Search among crystals that contain boron for a specified density

This section searches 12 crystals that contain boron for one with a density of 5.212 g/cm³ within 0.200 g/cm³. Each candidate's density is calculated in turn with PET-OMat-S, using UPET 0.3.1. The search is guided by the mean atomic mass, which is already known for all candidates:

```
candidate  structure  mean atomic mass (u)
FePd3B4           Pm                  52.3
LiSiBO4          I-4                  15.7
Al3BSbP3        P3m1                  38.3
InBN2          I-42d                  38.4
ScGaB2N4       P-42m                  24.0
AlBSb2           R3m                  70.3
Mo2B          I4/mcm                  67.6
B2BiAs         P-4m2                  76.4
Al4InBN6        P3m1                  26.5
ZrCr3B2       P6/mmm                  44.8
YB6            Pm-3m                  22.0
CeB2C2        P4/mbm                  37.2
```

For crystals that contain boron, previous results indicate that the density is mostly higher where the mean atomic mass is higher, and the search makes use of this.

Starting with YB6 gives a density of 3.708 g/cm³.

This is too low, so a crystal with a higher mean atomic mass comes next: CeB2C2, whose mean atomic mass is 37.2 u. It gives 5.693 g/cm³.

This is too high, so a crystal with a lower mean atomic mass comes next: Al4InBN6, whose mean atomic mass is 26.5 u. It gives 4.097 g/cm³.

The search ends without a match. Judging by the results so far and the rule used to guide the search, the sought crystal should have a mean atomic mass between 26.5 u and 37.2 u, yet none of the untried candidates falls within that range. The closest result was that of CeB2C2, at 5.693 g/cm³.